**Screening crystals that contain cadmium for a wanted effective hole mass**

The question is which of 11 crystals that contain cadmium has an effective hole mass of 0.092 mₑ, within 0.009 mₑ. The effective hole mass is calculated for one candidate at a time with r2SCAN+SOC in the unnamed code.

From earlier calculations, the band gap of each candidate is already known:

| candidate | band gap (eV) |
|---|---|
| MgCd5Te3Se3 (P3m1) | 0.60 |
| ZnCd2HgSe4 (Cm) | 0.58 |
| MgCdHgSe3 (P3m1) | 0.57 |
| Cd2SiGeP4 (I-4) | 1.61 |
| BeCdHgSe3 (P3m1) | 0.55 |
| Cd2SiGeAs4 (I-4) | 0.54 |
| CdHgSnSe3 (P3m1) | 0.51 |
| Cd3SeS2 (Imm2) | 1.26 |
| ZnCdHgSe3 (P3m1) | 0.31 |
| CdAg2SiTe4 (I-42m) | 0.45 |
| Cd2SiGeAs2P2 (C2) | 1.16 |

Earlier results show that, for crystals that contain cadmium, those with a larger band gap mostly have a larger effective hole mass. The choice of candidates follows this.

1. For the first calculation I took Cd2SiGeP4. The result is 0.267 mₑ.
2. Since the result is too high, I moved to a crystal with a smaller band gap, namely Cd2SiGeAs2P2 (1.16 eV), which gives 0.189 mₑ.
3. A straight line through the last two results puts the target at a band gap of about 0.60 eV. Of the remaining candidates, MgCd5Te3Se3 is closest, at 0.60 eV, and it gives 0.248 mₑ.
4. The rule of thumb fails for MgCd5Te3Se3, whose result is further off. The band gap is only part of the picture, so the search continues. Since the result is too high, I moved to a crystal with a smaller band gap, namely ZnCdHgSe3 (0.31 eV), which gives 0.097 mₑ.

That is within tolerance, so this crystal is the answer to the search.